Biaxial strain in the (001) plane as a control on the density of Ga2CdGeN4 (I-4)

For Ga2CdGeN4 (I-4), the question is which biaxial strain in the (001) plane yields a density of 6.216 g/cm³ within 0.008 g/cm³. Calculations with SevenNet-l3i5, carried out in SevenNet 0.13.0, provide the answer. Calculations are available only at the following settings: -1.5, -0.75, 0, +0.75 and +1.5 %.

Starting at 0 %, the result is 6.250 g/cm³. The current value is too high, and the physics offers a clear guide here: stretching a crystal usually lowers its density. Following this, the search turns to +0.75 %, where the value is 6.214 g/cm³. That result is close enough to the target, so no further runs are needed. In total the search took two runs.